At which biaxial strain in the (10-10) plane does the static permittivity of Al2GaN3 (P-3m1) come to 51, within 1? The question was answered with PBEsol calculations carried out in VASP. Runs are available at 0, +1.2, +2.4 and +3.6 % and at no other settings, which means the setting in question can only be one of these.

At +1.2 %, the first value obtained is 29. Since the value is too low and one run cannot indicate the direction, a second calculation is carried out at +2.4 %, with a result of 35.

Since the step was in the right direction yet too small, the next setting, +3.6 %, lies further on. It gives 51. The result is within the tolerance of the target, which concludes the search.